The question is at which strain along the line at right angles to a shortest lattice vector under uniaxial stress the electron affinity of WMoS4 (single layer) reaches 4.37 eV, within 0.01 eV. Calculations with PBE in VASP are used to answer it. No settings other than 0, +1.5, +3 and +4.5 % can be run.

At 0 %, the first calculation gives 4.10 eV. The first run used an extreme setting, and its value was too low. Only settings on one side therefore remain. The next run uses +1.5 %. It gives 4.19 eV. The last two runs define a straight line that meets the target at roughly +4.5 %. The setting +4.5 % lies closest to this. It gives 4.38 eV. The target of 4.37 eV is thus met within the tolerance. The search ends after three runs.